### Search for the strain along [001] under uniaxial stress at which Al4SbAs3 (P-43m) reaches a set mean nearest-neighbour distance

Using VASP 6.6.1 with PBE, I determine at which strain along [001] under uniaxial stress the mean nearest-neighbour distance of Al4SbAs3 (P-43m) is 2.5176 Å, to within 0.0009 Å. The set of settings I can compute is fixed to -3, -1.5, 0, +1.5 and +3 %, and no other setting can be checked.

The first run, at 0 %, gives 2.5229 Å.

The last run left the value too high. Given that stretching a crystal usually moves its atoms apart, the next setting should be −1.5 %. With it I get 2.5181 Å. That meets the target of 2.5176 Å within the tolerance, and the search ends after two runs.